Among 8 crystals of space group P-3m1, we look for one with a band gap of 1.39 eV within 0.09 eV, calculating the band gap with GLLB-SC in GPAW 26.7.0 for one candidate at a time. A relaxation with rVV10 provides the crystal structures used here.

For all candidates, the mean atomic mass is known in advance, as the following table shows.

```
candidate  mean atomic mass (u)
Sc2Ge2S5                  43.94
GeSb4Te7                 121.07
WTeSe                    130.14
Sc2Ge2Te5                 97.02
CdGe2Br6                  81.90
Ge2As2Te5                103.68
GeBi4Te7                 150.15
CdGe2I6                  113.23
```

The choice follows a trend from earlier results for crystals of space group P-3m1: where the mean atomic mass is higher, the band gap is mostly smaller.

The search starts at CdGe2Br6, whose band gap is 3.69 eV. The value exceeds the target, so we move to GeBi4Te7, whose mean atomic mass of 150.15 u is higher. It gives 0.85 eV. Drawing a straight line through the two latest results, we expect the target at a mean atomic mass of about 137.17 u. We take WTeSe, at 130.14 u the closest left, and obtain 1.06 eV. A straight line through the last two results crosses the target at a mean atomic mass near 98.70 u. We therefore calculate Sc2Ge2Te5, whose mean atomic mass of 97.02 u is closest, and get 1.27 eV. After four runs, the search ends without a match. The results so far and the rule that guides the search place the wanted crystal at a mean atomic mass between 81.90 u and 97.02 u, yet none of the untried candidates falls in this range. The closest result is that of Sc2Ge2Te5, at 1.27 eV.